Which of these 11 crystals of three elements reaches a Young's modulus of 59.88 GPa (within 5.00 GPa)? We check one candidate after another with SevenNet-0 calculations in SevenNet. From previous calculations, we already know the mean nearest-neighbour distance of every candidate. They are listed below.

| candidate | structure | mean nearest-neighbour distance (Å) |
|---|---|---|
| Ni3PtSi2 | P-3m1 | 2.3859 |
| Fe2Co5Ni3 | P3m1 | 2.4190 |
| MnInNi2 | P4_2/mmc | 2.5712 |
| Al6CoPt3 | P3m1 | 2.4952 |
| Au2PdPt | P2/m | 2.8616 |
| Nb4CN3 | Cmmm | 2.1948 |
| Eu2SeO | R-3m | 2.7432 |
| ThSbTe | P4/nmm | 3.2367 |
| Fe2PdPt | C2/m | 2.5799 |
| Ta2CO | P-6m2 | 2.2336 |
| Rb2IBr | P4/mmm | 3.7275 |

To choose among the candidates, we lean on earlier results for crystals of three elements. In those, a larger mean nearest-neighbour distance mostly came with a lower Young's modulus.

The first candidate, Al6CoPt3, gives 92.97 GPa.

Too high, so the next candidate should have a larger mean nearest-neighbour distance. We take Eu2SeO (2.7432 Å) and get 57.10 GPa.

So this crystal matches within the tolerance, and the search stops here.